### Target lattice parameter c for ZnSnO2 (P4mm): search over pressure

For ZnSnO2 (P4mm), the pressure giving a lattice parameter c of 4.3880 Å within 0.0300 Å is located by calculations with PBE+D3(BJ) in GPAW. Calculations are available only at the following settings: 0, 1, 2 and 4 GPa.

A first calculation at 0 GPa gives 4.4523 Å. It is known that pressure usually shortens the lattice parameters. As the value was too high, the search moved to 2 GPa, and the result was 4.1839 Å. With the target between the results at 0 GPa and 2 GPa, 1 GPa is chosen next. The result is 4.2959 Å. The search ends without a match. The settings 0 GPa and 1 GPa are adjacent, and their results bracket the target of 4.3880 Å, yet both fall outside the tolerance. The closest result, 4.4523 Å, belongs to 0 GPa. A straight line between the two results meets the target at approximately 0.4 GPa.